Target: a change in volume per atom of -7.80 % for ScZnTlC2 (P-4m2), within 0.60 %. Calculations with PBE in VASP search over pressure. Available settings for runs: 5, 10, 15 and 20 GPa, and none in between.

Run one: 15 GPa, with -15.76 %. That is too low, and one run does not show which way to go. A second run at 5 GPa gives -7.53 %. That meets the target of -7.80 % within tolerance. The search stops here, after two runs.